## Screening crystals of two elements by Debye temperature

Among 13 crystals of two elements, we look for one with a Debye temperature of 462.9 K, to within 20.0 K. Candidates are calculated one after another with PBE in VASP 6.6.1. Earlier calculations give the volume per atom of each candidate:

| candidate | structure | volume per atom (Å³) |
|---|---|---|
| VC | rock salt | 8.98 |
| Mg7Ti | Fm-3m | 21.90 |
| TlCl | CsCl type | 29.58 |
| Li5Zn | P-62m | 17.38 |
| TaNb2 | I4/mmm | 18.14 |
| HfW | Cmmm | 18.41 |
| CrN | I4/mmm | 8.85 |
| LiPd3 | Cu3Au type | 14.59 |
| PtAs2 | Pa-3 | 18.53 |
| ScPt3 | Cu3Au type | 16.07 |
| TiRh3 | Cu3Au type | 14.24 |
| Fe3Ge | Cu3Au type | 12.03 |
| TiC | zinc blende | 13.22 |

Earlier results hold a useful trend for crystals of two elements. Their Debye temperatures mostly fall as their volumes per atom rise, so a larger volume per atom points to a lower Debye temperature, and this guides the choice. Starting with VC, the Debye temperature comes out as 955.9 K. The value exceeds the target. A crystal with a larger volume per atom is next, Mg7Ti with 21.90 Å³, and it gives 393.1 K. Linear estimate for the volume per atom: about 20.30 Å³. The nearest remaining candidate, PtAs2 at 18.53 Å³, gives 355.1 K. The rule of thumb fails for PtAs2, whose result moved away from the target. The volume per atom is therefore not the only thing that counts. We fall short of the target, so the next candidate is LiPd3, with a smaller volume per atom of 14.59 Å³. Its result is 288.4 K. Against the rule of thumb, LiPd3 moved the value away from the target. The volume per atom alone does not decide the outcome. Since the result falls short, the next pick has a smaller volume per atom: TiC at 13.22 Å³, yielding 456.5 K. This crystal is the one sought, and the search ends.